### The mean nearest-neighbour distance of crystals of three elements: picking a crystal that meets a target

The task: among 15 crystals of three elements, find one with a mean nearest-neighbour distance of 1.91 Å, give or take 0.04 Å. Each candidate is calculated separately with PBEsol, using VASP.

For every candidate the mean atomic mass is already known. Here it is:

```
candidate,mean atomic mass (u)
B5Sb2P3 (R3m),39
Au7Pd2Sn3 (P3m1),162
InCuTe2 (R3m),108
GeAsO3 (Fm-3m),39
Ca5Br8Cl2 (P4/n),61
Hg5Te4S (Imm2),155
MgZn3Se4 (Cc),67
MgMn2O4 (Fddd),28
V2Zn5In (C222),68
ZrHfNb4 (F-43m),107
Zr2CO (P6_3/mmc),53
MnFe2Pt (P-6m2),90
Sr6GaAs5 (P6_3/mcm),81
RbNbO3 (Amm2),45
ZrGeO4 (P-42_1m),38
```

To choose the next candidate, we use a trend from earlier results for crystals of three elements: where the mean atomic mass is higher, the mean nearest-neighbour distance is mostly larger too.

First up is MnFe2Pt, with a result of 2.59 Å.

Since the result exceeds the target, the next candidate has a lower mean atomic mass. This is MgMn2O4 (28 u), which gives 1.91 Å.

That matches the target of 1.91 Å, so the search ends with this crystal.